The question addressed here is at which pressure the volume per atom of MgCdSn2O4 (Pm) comes to 14.63 Å³ within 0.10 Å³. Calculations with PBE+D3(BJ) in VASP provide the answer. Runs can be carried out at 0, 4, 8 and 12 GPa, and at no other setting.

At 12 GPa, the initial run gives 13.94 Å³. It is known that pressure lowers the volume per atom. As the result so far is too low, the search moves to 8 GPa, where the value is 14.60 Å³. The target of 14.63 Å³ is thereby met within the tolerance, and the search ends after two runs.